**Solution sheet: pressure and the minimum direct gap of K2NaBiF6 (P4/mmm)**

For K2NaBiF6 (P4/mmm), the minimum direct gap should be 3.34 eV, within 0.01 eV. Which pressure gives this? rev-vdW-DF2 calculations in CP2K 2026.2 are used to find out. Before these calculations, the structures were relaxed with PBEsol. We can run the calculation at 0, 1.5, 3 and 6 GPa only.

At 0 GPa, the first run gives 3.39 eV. The first value was too high, and it came from an end setting. Only one direction is open. The next run uses 1.5 GPa and gives 3.34 eV. This is within the tolerance of the target value. We stop here after two runs.